Which of 9 crystals that contain oxygen has a density of 7.987 g/cm³, within 0.200 g/cm³? The density is calculated for one candidate at a time, with SevenNet-l3i5+D3(BJ) in SevenNet 0.13.0.

The following table gives the known mean atomic mass of each candidate.

```
candidate    structure  mean atomic mass (u)
KSrCO3F          P-6m2                 29.39
SiO2            P3_221                 20.03
SrZrO3          I4/mcm                 45.37
CaTiO3            P4mm                 27.19
VOF               Pmmn                 28.65
BaGe2SnO7         Imma                 46.66
Ti3CO8             R3m                 23.63
ZrHfO4            P2_1                 55.62
Ta6NbSbN8O8         P1                 64.18
```

For crystals that contain oxygen, earlier results indicate that the mean atomic mass and the density mostly rise together. Candidates were therefore chosen on this basis.

The first candidate is Ti3CO8, and its density comes out as 1.964 g/cm³. Since the value is too low, a candidate with a higher mean atomic mass is chosen. ZrHfO4 (55.62 u) gives 7.878 g/cm³. The target 7.987 g/cm³ is thereby met, so this crystal was taken as the one looked for.